At which pressure does the c-axis lattice thermal conductivity at 300 K of LaAlO3 (R-3c) come to 10.4 W/(m K), within 0.1 W/(m K)? Calculations with PBEsol in VASP are used to answer this. No runs can be made at settings other than 0, 1.5, 3 and 4.5 GPa.

The initial run is at 1.5 GPa. It gives 9.7 W/(m K).

The value is too low. A single run gives no direction, so a second run follows at 0 GPa, giving 9.2 W/(m K).

The last two runs define a straight line that meets the target at about 3.6 GPa. Running at the nearest available setting, 3 GPa, gives 10.1 W/(m K).

Fitting a straight line to the last two results puts the target near 4.0 GPa. The run is made at 4.5 GPa, the nearest available setting, giving 10.5 W/(m K).

This is within the tolerance, and the search ends here.